Searching over the biaxial strain in the (001) plane for a wanted volume per atom of Al5GaAs3P3 (Cm)

This search concerns Al5GaAs3P3 (Cm). We want its volume per atom to come to 21.882 Å³, within 0.040 Å³, by choosing the biaxial strain in the (001) plane. Each setting is calculated with PET-OMat-S in UPET. Settings in between cannot be run. The allowed settings are -1, 0, +1 and +2 %.

The first run is at 0 %. It gives 22.163 Å³.

So far the result is too high. Since stretching a crystal usually gives it more volume, we move to -1 %. The result is 21.908 Å³. This result matches 21.882 Å³ within the tolerance. So the search is complete.